Selecting from crystals that contain selenium by density of states near the Fermi level

Sought is the one among 11 crystals that contain selenium whose density of states near the Fermi level equals 0.678 states/eV per atom within 0.030 states/eV per atom. Each candidate is calculated in turn with LDA using CP2K 2026.2. Structural relaxation preceded the calculations and was done with PBE. Already available for all candidates is the mean atomic mass, listed here.

\begin{tabular}{lr}
\hline
candidate & mean atomic mass (u) \\
\hline
Zn2Sn2TeSe3 (Pmmm) & 92 \\
CrSe (zinc blende) & 65 \\
Cr3Se4 (C2/m) & 67 \\
Hg2Sn2TeSe3 (Pmmm) & 125 \\
CrSe (NiAs type) & 65 \\
Co2SeI2O (P4mm) & 78 \\
Zr2As3Se (P4mm) & 81 \\
Cd2Sn2TeSe3 (Pmmm) & 103 \\
Fe2TeSe (P-6m2) & 80 \\
Ni2SeS (P-6m2) & 57 \\
CrSe (wurtzite) & 65 \\
\hline
\end{tabular}

Since earlier results for crystals that contain selenium show a lower density of states near the Fermi level mostly where the mean atomic mass is higher, the candidates are chosen with this in mind.

The first candidate is Cd2Sn2TeSe3, with a density of states near the Fermi level of 0.190 states/eV per atom. Since the result is too low, the next candidate has a lower mean atomic mass. Cr3Se4, with 67 u, gives 0.329 states/eV per atom. Too low. Moving to a lower mean atomic mass, the next choice is Ni2SeS (57 u), which yields 0.664 states/eV per atom. That is close enough to 0.678 states/eV per atom, so the search stops after three runs.